**Longitudinal speed of sound across crystals that contain potassium: locating a wanted value**

Which of 14 crystals that contain potassium has a longitudinal speed of sound of 3.190 km/s, within 0.100 km/s? We answer this by calculating the longitudinal speed of sound with PBEsol in VASP 6.6.1, one candidate after the other.

Earlier calculations have already provided the volume per atom of these candidates. They are listed here.

```
candidate        structure  volume per atom (Å³)
Cs2KLa3S6             C2/m                30.659
CsKSnCl6             F-43m                29.134
K3NaTe2O6              P-3                18.094
K2NaN9                C2/m                18.044
K2PdAs2               Cmcm                27.527
CsKAg4IBrCl4            Pm                30.122
K2NaAlF6             Fm-3m                13.374
K3Cu3P2               R-3m                22.488
KO                P6_3/mmc                17.674
KAlSi         half-Heusler                24.658
RbKTc2O8               I-4                17.656
KNaI2                 R-3m                37.655
K2PtCl4             P4/mmm                28.522
K2BaMgP2O8           P-3m1                13.070
```

In earlier results for crystals that contain potassium, the longitudinal speed of sound has mostly been lower where the volume per atom is larger, so the volume per atom serves as a guide for picking candidates.

The search begins with K3Cu3P2, whose longitudinal speed of sound is 3.804 km/s.

That is too high, so the next candidate has a larger volume per atom: K2PdAs2, with 27.527 Å³. It gives 3.121 km/s.

This crystal therefore meets the target of 3.190 km/s, and the search is complete after two runs.